Finding the strain along [100] under uniaxial stress that gives Al2CuAg (P4mm) a chosen uniaxial stress

What strain along [100] under uniaxial stress brings the uniaxial stress of Al2CuAg (P4mm) to −3.3 GPa? We accept anything within 0.3 GPa and find it with EAM calculations in LAMMPS. The list of possible settings is short: -3, -1.5, +1.5 and +3 %. Nothing outside that list can be run.

First we try +3 %. The result is 2.1 GPa. Here the physics tells us where to go: more stretching needs more tensile stress. Our value is too high, so we step to −1.5 % and get −1.6 GPa. A straight line through the two most recent points crosses the target at about −3.6 %. Running at the nearest setting, −3 %, gives −3.4 GPa. This result is close enough to the target of −3.3 GPa, which ends the search.